The task is to find the thickness of a film with (100) faces at which WO3 (P4/ncc) has an ionisation energy of 8.701 eV, to within 0.010 eV. Calculations with r2SCAN, performed in the unnamed code, provide the answer. Each run must use one of the following settings: 5.2, 7.9, 10.5 and 13.1 Å.

We begin at 10.5 Å and obtain 8.969 eV. The result exceeds the target. With only one run, the direction is not yet known, so 5.2 Å is tried next, giving 8.697 eV. The result falls within the tolerance, and the search stops after two runs.